We want to find the biaxial strain in the (100) plane at which Sr2TiO4 (I4/mmm) has a maximum zone-centre phonon frequency without LO shift of 591.3 cm⁻¹, allowing 2.0 cm⁻¹ either way. Each run is a calculation with r2SCAN in the unnamed plane-wave code. Runs are available at -1.5, -0.75, 0 and +0.75 % and at no other settings.

We start at 0 % and get 564.4 cm⁻¹.

The value is below the target, but a single run does not show the direction. A second run at −0.75 % gives 577.9 cm⁻¹.

A straight line through the last two runs reaches the target at about −1.49 %. The nearest available setting is −1.5 %, which gives 592.1 cm⁻¹.

That result is close enough to 591.3 cm⁻¹, and we can stop.